This section looks for the share of Te replaced by Se at which Ge2SnTe3 (Cm) has a lattice parameter a of 7.029 Å. A deviation of 0.020 Å is allowed. The calculations use LDA in CP2K 2026.2. Results can be computed for 0, 33.3, 50, 83.3 and 100 %, but not for any other setting.

The first run, at 100 %, gives 6.903 Å. The first result, taken at the outermost setting, was under the target. The search can only move one way from there, so 50 % followed, giving 7.069 Å. The runs at 50 % and 100 % enclose the target. The setting 83.3 % lies between them. There the result is 7.016 Å. This value is close enough to 7.029 Å. No further runs are needed.